Calculations with optPBE-vdW in VASP are used to search 11 point defects in crystals that contain silicon for a change in volume per atom of 2.3 %, within 0.2 %. One candidate is calculated at a time. For each candidate, the distance to the site's neighbours is already known from previous calculations and is listed below.

| candidate | crystal structure | defect | mean distance to neighbours (Å) |
|---|---|---|---|
| Ir3Si | I4/mcm | 12.5% Ge | 2.59 |
| PtSi | Pnma | Ag-doped, cell of 32 atoms | 2.78 |
| ZrCo2Si2 | I4/mmm | V-doped, cell of 25 atoms | 2.96 |
| SiO2 | I-42d | 6.25% Fe | 1.80 |
| Si | Ia-3 | 3.12% Bi | 2.72 |
| SiS2 | CdI2 type | Nb-doped, cell of 27 atoms | 2.48 |
| CaSiO3 | cubic perovskite | Bi-doped, cell of 40 atoms | 2.07 |
| Si3N4 | P31c | Mg-doped, cell of 28 atoms | 1.98 |
| FeCo2Si | Heusler | Sb-doped, cell of 32 atoms | 2.56 |
| MgCu2SiS4 | Pmn2_1 | Sb-doped, cell of 32 atoms | 2.55 |
| HfNi2Si2 | I4/mmm | W-doped, cell of 45 atoms | 2.96 |

Previous results for point defects in crystals that contain silicon suggest that a larger distance to the site's neighbours is mostly accompanied by a smaller change in volume per atom. The next candidate is chosen on this basis.

The initial candidate is Ir3Si with 12.5% Ge, which gives 0.5 %. To raise the result, the next crystal has a smaller distance to the site's neighbours: Nb-doped SiS2, at 2.48 Å. Its calculation gives 2.4 %. The crystal sought has thus been found after two runs.